We search 8 germanium vacancies in crystals that contain nitrogen for one with a defect formation energy of 7.524 eV, within 0.080 eV. One candidate at a time is calculated with PBE in the unnamed code.

Before choosing, we collect what is already known. Earlier calculations provide the maximum shift of a host atom for each candidate:

```
candidate	crystal structure	defect	max. shift of a host atom (Å)
Ge5SnN8	Pm	Ge vacancy (site 1 of 5), cell of 27 atoms	0.15
SiGeN2O	Cm	Ge vacancy, −1.5% biaxial strain in the (001) plane, cell of 34 atoms	0.44
SiGe5N8	Pm	Ge vacancy (site 4 of 5), cell of 41 atoms	0.28
Si3Ge3N8	Pm	Ge vacancy (site 2 of 3), cell of 41 atoms	0.20
Si2GeN4	Imma	Ge vacancy, cell of 55 atoms	0.14
Ge3N4	P6_3/m	Ge vacancy, cell of 41 atoms	0.32
Ge2SiN4	R3m	Ge vacancy (6-fold site), cell of 27 atoms	0.16
Si3Ge2SnN8	Pm	Ge vacancy (site 2 of 2), cell of 27 atoms	0.87
```

To decide which candidate to try, we use what is known about germanium vacancies in crystals that contain nitrogen. Earlier results show that those with a larger maximum shift of a host atom mostly have a higher defect formation energy. Starting with the Ge vacancy in Ge3N4, we obtain 8.761 eV. This is too high, so the next candidate should have a smaller maximum shift of a host atom. We take the Ge vacancy in Si2GeN4, whose maximum shift of a host atom is 0.14 Å. It gives 6.392 eV. Linear estimate from the last two results: maximum shift of a host atom about 0.23 Å. The nearest remaining candidate, the Ge vacancy in Si3Ge3N8 at 0.20 Å, gives 8.645 eV. From the last two results, a straight line points to a maximum shift of a host atom near 0.17 Å. The Ge vacancy in Ge2SiN4 is nearest among those left, with 0.16 Å, and gives 6.661 eV. The search ends here without a match. From the results so far and the rule that guided the search, the wanted crystal should have a maximum shift of a host atom between 0.16 Å and 0.20 Å. None of the untried candidates falls in that range. The closest result was that of the Ge vacancy in Ge2SiN4, at 6.661 eV.